Among 11 crystals that contain gallium, a crystal is sought whose formation energy is -1.7750 eV/atom, to within 0.0600 eV/atom. For this purpose the formation energy is calculated candidate by candidate with SevenNet-l3i5+D3(BJ) using SevenNet 0.13.0.

The mean nearest-neighbour distance of each candidate is known from earlier calculations and is listed in the table below.

| candidate | structure | mean nearest-neighbour distance (Å) |
|---|---|---|
| Al2GaInO6 | R3 | 1.9145 |
| Ga3SbO6 | R3 | 1.9910 |
| GaInSe2 | Cm | 2.5085 |
| Al2GaSb3 | Imm2 | 2.6418 |
| Ga4SbAs4P | Cm | 2.4456 |
| GaAgSe2 | I-42d | 2.4820 |
| YGaIn4N6 | P3 | 2.0906 |
| Al4GaAsP4 | I-4 | 2.3635 |
| GaInO3 | R-3 | 1.9980 |
| Ga4TeSe2S | P3m1 | 2.4718 |
| Ga3AlN4 | Cm | 1.9222 |

The choice is guided by a trend seen in earlier results for crystals that contain gallium: among them, a larger mean nearest-neighbour distance mostly goes with a higher formation energy.

The first candidate is Ga4TeSe2S, for which a formation energy of -0.5057 eV/atom is obtained.

Since the value exceeds the target, a candidate with a smaller mean nearest-neighbour distance is chosen, namely GaInO3 (1.9980 Å). The calculation yields -1.7575 eV/atom.

This crystal meets the target of -1.7750 eV/atom within the tolerance and is thus the one that was sought. The search required two runs.